Selecting from crystals of space group Amm2 that contain phosphorus by volume per atom

We seek, among 13 crystals of space group Amm2 that contain phosphorus, a crystal with a volume per atom of 22.2 Å³. A deviation of 0.5 Å³ is accepted. Each candidate is calculated separately with r2SCAN, using VASP 6.6.1. For every candidate, the mean atomic mass is already known. The table lists it.

| candidate | mean atomic mass (u) |
|---|---|
| Al4P3N | 26.86 |
| Ta3P2C | 102.80 |
| In4As3P | 89.38 |
| AlIn3SbP3 | 73.27 |
| SrCa3Zn2P4 | 46.25 |
| Ba4Bi2PN | 126.53 |
| Ga4As3P | 66.83 |
| Ca8Bi3PO2 | 72.18 |
| Al2Ga2Sb3P | 73.71 |
| AlB3Sb2P2 | 45.61 |
| AlGa2InP4 | 50.64 |
| MgSiP2O8 | 20.19 |
| Al4SbP3 | 40.33 |

Earlier results for crystals of space group Amm2 that contain phosphorus show a pattern. Those with a higher mean atomic mass mostly have a larger volume per atom. This guides the choice of candidates.

First, Al4P3N is calculated. Its volume per atom is 17.5 Å³. The value is too low. A higher mean atomic mass is called for, so SrCa3Zn2P4 comes next (46.25 u). The result is 27.0 Å³. Drawing a straight line through the last two points, we expect the target at a mean atomic mass of roughly 36.45 u. We take Al4SbP3 (40.33 u), the nearest remaining. The result is 22.5 Å³. This crystal meets the requirement, and the search ends.